## Matching a target bulk modulus within crystals with the cubic Laves structure

This search covers 9 crystals with the cubic Laves structure. The target bulk modulus is 63.2 GPa, within 6.0 GPa. Candidates are calculated one after the other with r2SCAN in VASP 6.6.1. The mean nearest-neighbour distance of every candidate is known from earlier calculations:

| candidate | mean nearest-neighbour distance (Å) |
|---|---|
| MgW2 | 2.8286 |
| BaAl2 | 3.1776 |
| ZrCr2 | 2.6519 |
| CsBi2 | 3.6487 |
| YPt2 | 2.8605 |
| RbBi2 | 3.6063 |
| CaAl2 | 2.9861 |
| KBi2 | 3.5679 |
| KSb2 | 3.4355 |

Among crystals with the cubic Laves structure, a larger mean nearest-neighbour distance mostly goes with a lower bulk modulus, according to earlier results. We use this to choose the next candidate.

1. Run 1 is for CsBi2. It gives 30.7 GPa.
2. Below the target. Next candidate: KSb2, with a smaller mean nearest-neighbour distance of 3.4355 Å. Result: 35.6 GPa.
3. The last result is too low, so the search moves to a smaller mean nearest-neighbour distance. BaAl2 (3.1776 Å) gives 44.1 GPa.
4. The result is too low. Next is a crystal with a smaller mean nearest-neighbour distance: CaAl2, with 2.9861 Å. It gives 60.4 GPa.

It meets the target of 63.2 GPa within the tolerance. The search stops after four runs.